To find the pressure that brings the band gap of KI (rock salt) to 4.15 eV within 0.02 eV, runs with PBEsol in VASP are made at several settings. Runs could be performed at 0, 1, 2, 3 and 4 GPa and at no other settings.

Starting at 0 GPa, the value obtained is 3.86 eV.
With the first run placed at the extreme end of the range and its result too low, the search could only move in one direction. 1 GPa was therefore tried next, giving 4.02 eV.
Drawing a straight line through the last two results puts the target near 1.8 GPa, so the next run is at 2 GPa, the closest setting available. It gives 4.15 eV.
That result is within the tolerance, and no further runs were needed.

For reference, the following table gathers every run described above in the sequence in which it was made.

```
pressure (GPa),band gap (eV)
0,3.86
1,4.02
2,4.15
```